C (diamond): setting the pressure by means of biaxial strain in the plane normal to [110]

At which biaxial strain in the plane normal to [110] does C (diamond) attain a pressure of 13 GPa, within a tolerance of 6 GPa? Calculations with r2SCAN in the unnamed plane-wave code are used to answer this. The set of admissible settings is restricted to -3, +0.21, +1.45 and +2.46 %.

An initial calculation at +0.21 % yields −2 GPa.

The present value is too low. As stretching a crystal lowers the pressure in it, the appropriate next setting is −3 %. The calculation at this setting gives 29 GPa. Since −3 % and +0.21 % are neighbours and their results fall on either side of 13 GPa without meeting the tolerance, no further setting remains to be tried. Of the two, +0.21 % comes closest, with −2 GPa. Interpolating linearly gives an estimate of about −1.3 %.